### Finding the strain along [100] under uniaxial stress that gives Al3As2P (I-4m2) its wanted minimum direct gap

The aim is to find the strain along [100] under uniaxial stress at which Al3As2P (I-4m2) attains a minimum direct gap of 2.431 eV, to within 0.010 eV. Calculations with HSE06@PBE in GPAW provide the answer. The structures we use had previously been relaxed with a different method, LDA. Only the settings 0, +0.75, +1.5 and +2.25 % enter the calculations, so the answer must come from among them.

We begin at 0 % and obtain 2.506 eV.

With the first run at the edge of the range and its value too high, every remaining candidate lies on one side. The search turns to +0.75 % and obtains 2.461 eV.

From the last two runs, a linear estimate gives about +1.25 %. The nearest setting we can use is +1.5 %, which yields 2.411 eV.

The search ends without a match. Settings +0.75 % and +1.5 % bracket the target of 2.431 eV, yet both miss it by more than the tolerance. The nearer result belongs to +1.5 %, at 2.411 eV, and a straight line through the two results crosses the target at about +1.20 %.

The table below lists every run described above, in the order in which it was made.

```
strain (%)  minimum direct gap (eV)
0                             2.506
0.75                          2.461
1.5                           2.411
```